To find the pressure that gives Ge3N4 (I-43d) a minimum direct gap of 4.468 eV (within 0.020 eV), I ran GPAW 26.7.0 with PBE0@PBE at several settings. All crystal structures come from an earlier relaxation with PBEsol. We can only run it at 0, 2, 4 and 6 GPa.

I began with a run at 0 GPa. It came out at 4.108 eV. Since the first setting sits at the edge of the range and fell short, only one direction is open. I ran 4 GPa next. The result is 4.349 eV. A linear estimate from the last two runs puts the target near 6.0 GPa. I used 6 GPa, the closest setting available. The result was 4.459 eV. This lies within the tolerance of the target. The search took three runs.